The question is which of 12 crystals that contain yttrium has an effective electron mass of 0.30 mₑ, within 0.02 mₑ. The effective electron mass is calculated for one candidate at a time with r2SCAN in the unnamed plane-wave code.

For each candidate, the band gap is known from previous calculations and is shown below.

```
candidate     structure  band gap (eV)
YSc8Ga2InN12       C2/m          0.829
YAlInN3            P3m1          1.996
Y2GaN3             P3m1          0.922
Y2ScIn3N6            Pm          1.175
YSc2InN4          I-4m2          1.174
YSc2Al2N5          R-3m          0.831
YAlN2              C2/m          0.898
YScO3            Pmn2_1          2.711
Y3AlO6               R3          5.250
LaYAl2O6           Imm2          4.673
YSc2In2N5          Immm          1.504
Y2SiGeO7             Cm          5.148
```

Since earlier results for crystals that contain yttrium show that a larger band gap mostly comes with a larger effective electron mass, that relation is used to decide which candidate to try.

YSc2In2N5 was calculated first and gives an effective electron mass of 0.37 mₑ.

The result is too high, so a crystal whose band gap is smaller comes next. That is YSc8Ga2InN12 (0.829 eV), which gives 0.31 mₑ.

This crystal fits the requirement, so no further candidates need to be checked.